To identify a crystal with a minimum direct gap of 1.650 eV (tolerance 0.100 eV) among 12 crystals of three elements, vdW-DF-C09 calculations were run in SIESTA for one candidate at a time. The geometries used here were taken from earlier relaxations with PBE. The mean atomic mass was already known for every candidate and is listed below.

| candidate | structure | mean atomic mass (u) |
|---|---|---|
| LaLuO3 | I4/mcm | 72.4 |
| CdSn2O3 | C2/m | 66.3 |
| ZnSiO3 | Ibam | 28.3 |
| AlGaO3 | Cm | 28.9 |
| AlGaO3 | C2/m | 28.9 |
| NbBiO4 | P-4m2 | 61.0 |
| ZrTiO4 | P2/c | 33.8 |
| Si2GeC3 | P3m1 | 27.5 |
| ScInO3 | C2/m | 41.6 |
| Si3GeO8 | P4/mmm | 23.7 |
| Al2Ga3As5 | R3m | 63.8 |
| Rb2PtF6 | P-3m1 | 53.3 |

Earlier results for crystals of three elements had shown a tendency for those with a higher mean atomic mass to have a smaller minimum direct gap, and the search made use of this. For ZrTiO4, the first crystal calculated, the result was 2.756 eV. The value was above the target. A crystal with a higher mean atomic mass, Rb2PtF6 at 53.3 u, was calculated next and yielded 2.486 eV. Since the value exceeded the target, the next candidate had a higher mean atomic mass. This was CdSn2O3 (66.3 u), which gave 1.604 eV. With this result, the crystal that was looked for had been found.